The task is to find the biaxial strain in the (100) plane at which FeCoB2 (P2_1/m) has a density of 7.50 g/cm³, to within 0.01 g/cm³. I use PBEsol in VASP for the runs. The available settings are -3, -2, -1 and 0 %. I cannot run the calculation at any other value.

The first run, at 0 %, gives 7.43 g/cm³.

So far the result has been too low. Stretching a crystal usually lowers its density, which is why I chose -2 % for the next run. The result was 7.58 g/cm³.

A straight line through the last two runs reaches the target at about -0.9 %. The nearest available setting is -1 %, which gives 7.51 g/cm³.

The value is within the tolerance, which completes the search in three runs.